Which of 14 sulfur-doped crystals has a change in volume per atom of −2.230 % within 0.200 %? Change in volume per atom is calculated one candidate at a time with PBEsol in the unnamed plane-wave code. Known distances to the site's neighbours of the candidates, taken from earlier calculations, are listed below.

| candidate | crystal structure | defect | mean distance to neighbours (Å) |
|---|---|---|---|
| Nb4WCN4 | P3m1 | S-doped, cell of 40 atoms | 2.33 |
| BaZnSnSb2 | Cmc2_1 | S-doped, cell of 30 atoms | 3.10 |
| K3I2Cl | P-3m1 | S-doped, cell of 24 atoms | 3.31 |
| Y3ScAl4In4N12 | P3m1 | S-doped, cell of 24 atoms | 2.49 |
| Y4HfN5 | I4/m | S-doped, cell of 30 atoms | 2.57 |
| Mg2AlAgTe4 | I-42m | S-doped, cell of 40 atoms | 2.46 |
| Ti4C3N | Pm-3m | S-doped, cell of 32 atoms | 2.30 |
| TiSe | NiAs type | S-doped, cell of 36 atoms | 2.48 |
| Ta4NbC4 | I4/m | S-doped, cell of 36 atoms | 2.39 |
| BaFeO3 | P6_3/mmc | S-doped, cell of 30 atoms | 2.20 |
| Ba2LaRuO6 | R-3 | S-doped, cell of 30 atoms | 2.33 |
| YGaO3 | Pnma | S-doped, cell of 40 atoms | 2.40 |
| K2PtCl4 | P4/mmm | S-doped, cell of 28 atoms | 2.20 |
| Ga2In5As5P2 | R3m | S-doped, cell of 42 atoms | 2.59 |

In earlier results for sulfur-doped crystals, distances to the site's neighbours and changes in volume per atom mostly move in opposite directions: a larger distance to the site's neighbours usually means a smaller change in volume per atom. This guides the choice.

First candidate: S-doped Y3ScAl4In4N12, 4.556 %. The result is too high, which points to a larger distance to the site's neighbours. The next candidate is therefore S-doped K3I2Cl, with a distance to the site's neighbours of 3.31 Å, and it gives −2.239 %. Close enough to −2.230 %, so this is the crystal sought.